**Which of the crystals of space group P4/nmm has the wanted c-axis Drude plasma energy**

There are 8 crystals of space group P4/nmm to choose from. The target is a c-axis Drude plasma energy of 8.98 eV, with a tolerance of 0.20 eV. The candidates are calculated one after another with PBEsol in Quantum ESPRESSO 7.5.

For each candidate, the Fermi velocity is already known from earlier work. The table shows these values.

| candidate | mean Fermi velocity (×10⁵ m/s) |
|---|---|
| NiRu | 3.513 |
| AlAg | 8.821 |
| ZrCu | 4.969 |
| IrRu | 6.485 |
| RhRu | 5.519 |
| PdRu | 4.632 |
| InCu | 11.067 |
| ZrAg | 4.956 |

Among crystals of space group P4/nmm, a higher Fermi velocity mostly goes with a higher c-axis Drude plasma energy. This is known from earlier results. It helps us choose the next candidate. First, RhRu is calculated. The result is 8.07 eV. The value lies below the target. A crystal with a higher Fermi velocity is therefore next. This is IrRu, at 6.485 ×10⁵ m/s. The result is 9.00 eV. The result lies within the tolerance. This crystal is the answer, found after two runs.